# Selecting from crystals of space group P4/mmm that contain sulfur by density

Calculations with PBEsol in VASP, one candidate at a time, are to find which of 14 crystals of space group P4/mmm that contain sulfur has a density of 4.9 g/cm³ within 0.2 g/cm³. The table gives the known mean atomic mass of each candidate.

| candidate | mean atomic mass (u) |
|---|---|
| BaCaS2 | 60 |
| Mg2SeS | 40 |
| SeS | 56 |
| RbLaHf2S6 | 77 |
| Zn4Bi2S | 102 |
| BaZr2PbS6 | 72 |
| Na2Mg3P2S | 27 |
| CdPtS2 | 93 |
| Cd2SeS | 84 |
| TlCu4S3 | 69 |
| WTeS6 | 63 |
| ScP2S4I | 45 |
| Sr6CSN2 | 60 |
| GaCuSeS | 61 |

Since earlier results for crystals of space group P4/mmm that contain sulfur mostly pair a higher mean atomic mass with a higher density, the search is steered accordingly.

The calculation for CdPtS2, taken first, yields 8.9 g/cm³. Since the result lies above the target, the next candidate should have a lower mean atomic mass. The choice is ScP2S4I (45 u), giving 3.1 g/cm³. Since the result is too low, WTeS6 is taken next, with its higher mean atomic mass of 63 u. It gives 3.6 g/cm³. The result is too low, which points to a higher mean atomic mass. The next candidate is therefore RbLaHf2S6, with a mean atomic mass of 77 u, and it gives 5.4 g/cm³. Drawn through the last two results, a straight line meets the target at a mean atomic mass of about 73 u. Nearest among those left is BaZr2PbS6, at 72 u. It yields 4.9 g/cm³. The result meets the target of 4.9 g/cm³ within the tolerance, so this is the crystal sought.